## Choice of the strain along [0001] under uniaxial stress for a given band gap of MoSe2 (P6_3/mmc)

At which strain along [0001] under uniaxial stress does the band gap of MoSe2 (P6_3/mmc) reach 0.72 eV, within 0.01 eV? We answer this with v2-sregTM calculations in VASP 6.6.1. Relaxation of the structures was done earlier with r2SCAN+D3(BJ), not with the method used here. The choice of setting is limited to -3, -2, -1 and 0 %.

First run: 0 %, giving 0.87 eV.

The first run was at an end of the available range, and the result came out too high. This leaves settings on one side only. The next choice is -1 %, which gives 0.82 eV.

A straight line through the last two runs reaches the target at about -3.0 %. The nearest available setting is -3 %. It gives 0.72 eV.

That is close enough to 0.72 eV. No further runs are needed.